The task is to find which of 12 crystals that contain zinc has a maximum zone-centre phonon frequency without LO shift of 111.22 cm⁻¹, to within 20.00 cm⁻¹. We work through the candidates one by one. The calculations use PET-OMat-S in UPET. We already have the volume per atom for each candidate from earlier calculations. Here they are.

```
candidate,volume per atom (Å³)
ZnNiGe2 (P-3m1),16.26
ZnSnAs2 (P-4m2),26.30
MgZn3O4 (Pmm2),12.35
ZnCd2NiF8 (Immm),13.92
Zn2GeAsP (P4mm),20.90
La2ZnPt (P4/mmm),25.93
YZn4Al8 (I4/mmm),17.11
Zn2TeSe (P-6m2),21.82
Zn4HgSnS6 (P-3m1),18.90
ThZn4C4 (I4/m),13.10
ZnBiAsSe (R3m),30.65
ZnPb2TeSe2 (P-3m1),27.76
```

Among crystals that contain zinc, a larger volume per atom mostly goes with a lower maximum zone-centre phonon frequency without LO shift. This is known from earlier results. It guided my choice.

1. First we calculate Zn4HgSnS6. It gives 269.89 cm⁻¹.
2. The value is too high, so the next crystal needs a larger volume per atom. We try La2ZnPt (25.93 Å³) and get 116.81 cm⁻¹.

This result is within the tolerance, so the search is over. This is the crystal we wanted.